## Biaxial strain in the (0001) plane required for a given maximum zone-centre phonon frequency without LO shift of WS2 (P6_3/mmc)

Calculations with PBE+D3(BJ) in VASP 6.6.1 are used to find the biaxial strain in the (0001) plane that gives WS2 (P6_3/mmc) a maximum zone-centre phonon frequency without LO shift of 433 cm⁻¹, with a tolerance of 1 cm⁻¹. Runs are available at 0, +1.2, +2.4 and +3.6 % and at no intermediate or further settings.

Starting at +3.6 %, the calculated value is 420 cm⁻¹.

The first run used a setting at one end of the available range, and the result was too low. Only settings on one side are therefore left, and +2.4 % was run next. It gave 427 cm⁻¹.

A straight line through the last two runs reaches the target at about +1.4 %. The nearest available setting is +1.2 %, which gives 433 cm⁻¹.

The result is within the tolerance, which ends the search. In total, three runs were needed.